## Band gap among crystals of space group P-3m1 that contain nitrogen

This section looks for a band gap of 2.641 eV, to within 0.100 eV, among 11 crystals of space group P-3m1 that contain nitrogen. The band gap of each candidate is computed separately with G0W0@PBE in VASP. All calculations start from structures relaxed with PBEsol.

The known mean atomic mass of the candidates is as follows.

```
candidate  mean atomic mass (u)
Mg2CdN2                   37.81
Al2InN3                   35.13
CaMg2N2                   23.34
Li2ZrN2                   26.62
Y2AlN3                    41.14
Y2InN3                    55.78
GaIn2N3                   56.90
AlGa2N3                   34.74
Sc2InN3                   41.13
MgBe2N2                   14.07
Al2GaN3                   27.62
```

Since earlier results for crystals of space group P-3m1 that contain nitrogen mostly pair a higher mean atomic mass with a smaller band gap, the candidates are chosen accordingly. Starting with Al2GaN3, the result is 4.265 eV. Being above the target, this calls for a higher mean atomic mass. Y2AlN3, at 41.14 u, gives 1.040 eV. A straight line through the last two results puts the target at a mean atomic mass of about 34.43 u. Of the remaining candidates, AlGa2N3 comes nearest (34.74 u) and gives 2.677 eV. This crystal meets the target of 2.641 eV within the tolerance, and the search stops.